Aim: find the biaxial strain in the (001) plane at which ZnSn7O8 (Pmm2) has a minimum direct gap of 1.545 eV (tolerance 0.004 eV). Method: r2SCAN+D3(BJ), run in VASP. Possible settings for the runs: -1.5, -1, -0.5 and 0 % only.

Run 1, at 0 %, gives 1.582 eV.

An end setting was used first and its value is too high. Only one side is left to search, and -0.5 % comes next, with 1.548 eV. That meets the target of 1.545 eV within tolerance. No further runs needed.